Our goal is a surface energy of 3.225 J/m², within 0.040 J/m², among 8 films with (10-10) faces that contain ruthenium. We compute the surface energy of one candidate after another with PBEsol in the unnamed plane-wave code.

From earlier calculations, each candidate has the following mean nearest-neighbour distance:

| candidate | crystal structure | film | mean nearest-neighbour distance (Å) |
|---|---|---|---|
| IrRu(10-10) | P-3m1 | 9.4 Å | 2.60 |
| Al4NiIr2Ru(10-10) | R-3m | 4.8 Å | 2.47 |
| Ru2B3(10-10) | P6_3/mmc | 10.0 Å | 2.00 |
| Co3IrRu2(10-10) | P-3m1 | 4.5 Å | 2.43 |
| Ru(10-10) | hcp | 14.0 Å | 2.61 |
| ZrRuAs(10-10) | P-62m | 17.0 Å | 2.57 |
| TiNbAl2Ru4(10-10) | R-3m | 6.2 Å | 2.50 |
| Al2Ru(10-10) | CdI2 type | 4.9 Å | 2.45 |

Earlier results on films with (10-10) faces that contain ruthenium point to a trend: where the mean nearest-neighbour distance is larger, the surface energy is mostly higher. This trend guides the choice. We begin the search with Ru(10-10) and obtain 3.469 J/m². We need a lower value, so we choose TiNbAl2Ru4(10-10), with a smaller mean nearest-neighbour distance of 2.50 Å. Its result is 3.008 J/m². The last two results, on a straight line, place the target at a mean nearest-neighbour distance near 2.55 Å. ZrRuAs(10-10) lies closest with 2.57 Å and gives 2.311 J/m². ZrRuAs(10-10) goes the wrong way. The rule of thumb fails here, and other factors besides the mean nearest-neighbour distance matter. Since the value lies below the target, we move to a larger mean nearest-neighbour distance and take IrRu(10-10), at 2.60 Å. It yields 3.226 J/m². This is the crystal we are looking for, so the search stops here.